We look for a crystal with a mean nearest-neighbour distance of 1.8350 Å, within 0.0300 Å, among 8 crystals of space group P4mm. Each candidate is calculated separately with PW91, using GPAW. For all candidates, the mean atomic mass is known in advance, as shown below.

```
candidate   mean atomic mass (u)
MoTeO6                      39.9
BaTiO3                      46.6
TiPbSO2                     63.8
NaLiCu2Se2                  52.5
TaNi2Si                     81.6
Li2Be2TeC                   28.6
Sr2H2BrCl                   48.8
WMoO6                       47.0
```

Among crystals of space group P4mm, a higher mean atomic mass has mostly gone together with a larger mean nearest-neighbour distance in earlier results, and the search uses this as a guide.

1. Starting with BaTiO3, we obtain 2.0929 Å.
2. As the result exceeds the target, we turn to a crystal with a lower mean atomic mass, namely MoTeO6 (39.9 u), which yields 1.8534 Å.

This crystal meets the requirement, and the search is complete after two runs.